**Tuning the mean nearest-neighbour distance of MoN (WC type) through the thickness of a film with (11-20) faces**

In this section I look for the thickness of a film with (11-20) faces that brings the mean nearest-neighbour distance of MoN (WC type) to 2.1017 Å, within 0.0010 Å, with calculations done in Quantum ESPRESSO 7.5 at the PBEsol level. Only the settings 4.3, 5.7, 7.1 and 8.5 Å were available for the runs.

The first run, at 8.5 Å, gives 2.1045 Å.

Run one used an end setting and came out too high. That leaves settings on one side only. Next is 5.7 Å, which gives 2.0717 Å.

Because the target falls between the values at 5.7 Å and 8.5 Å, I ran the next calculation at 7.1 Å, in between, and obtained 2.1015 Å.

Since this result lies within the tolerance, the search was complete after three runs.

The following table brings together each of these runs, listed in the order they were done.

| thickness (Å) | mean nearest-neighbour distance (Å) |
|---|---|
| 8.5 | 2.1045 |
| 5.7 | 2.0717 |
| 7.1 | 2.1015 |